At which biaxial strain in the (001) plane does the density of Mg2GeO4 (spinel) come to 4.17 g/cm³, to within 0.01 g/cm³? Calculations with rigid-ion Morse in LAMMPS 22 Jul 2025 are used to answer this. Calculations are available only at the following settings: 0, +0.75, +1.5 and +2.25 %.

The search begins at 0 %, where the result is 4.24 g/cm³.
So far the result is too high. It is known that stretching a crystal usually lowers its density. The search therefore moves to +0.75 %, which yields 4.21 g/cm³.
Linear estimation from the two latest results suggests a setting of about +1.75 %. The nearest one available, +1.5 %, returns 4.17 g/cm³.
With this result inside the tolerance, the search is complete after three runs.